Calculations with PBE in VASP are performed on one candidate at a time to find which of 13 films that contain iodine has an electron affinity of 2.8 eV, within 0.1 eV.

For each candidate, the mean nearest-neighbour distance obtained in earlier calculations is given in the table below.

\begin{tabular}{lrrr}
\hline
candidate & crystal structure & film & mean nearest-neighbour distance (Å) \\
\hline
CsI(110) & CsCl type & 16.5 Å & 4.00 \\
Cs2PdI2F4(100) & C2/m & 4.4 Å & 2.36 \\
Li4IN(11-20) & R-3m & 5.8 Å & 2.07 \\
Mg2AsI(11-20) & R3m & 8.9 Å & 2.61 \\
KTlI2(110) & P4/mmm & 9.2 Å & 3.65 \\
KI(001) & – & 11 Å, K at the surface & 3.56 \\
NaAlAsI(110) & Fmmm & 14.7 Å & 2.69 \\
NaCaLaI6(11-20) & P312 & 11.9 Å & 3.10 \\
Cs2PtI2Br4(110) & – & 8 Å, I at the surface & 2.82 \\
CdHgAsI(11-20) & R3m & 9.2 Å & 2.62 \\
Cu3I2Br(100) & Imm2 & 6.3 Å & 2.46 \\
Ca4AsPI2(010) & C2/m & 6.5 Å & 2.91 \\
CsRbICl(11-20) & R3m & 5.1 Å & 3.29 \\
\hline
\end{tabular}

The choice of candidates was guided by earlier results for films that contain iodine, according to which those with a larger mean nearest-neighbour distance mostly show a smaller electron affinity.

The first candidate is CdHgAsI(11-20), for which an electron affinity of 4.1 eV is obtained.

The value is too high, and CsRbICl(11-20), having a larger mean nearest-neighbour distance of 3.29 Å, is therefore examined. It gives 1.6 eV.

A straight line through the last two results places the target at a mean nearest-neighbour distance of about 2.97 Å. Of the remaining candidates, Ca4AsPI2(010) comes nearest (2.91 Å) and gives 2.8 eV.

The target of 2.8 eV is reached within the tolerance, and the search was completed after three runs with this crystal.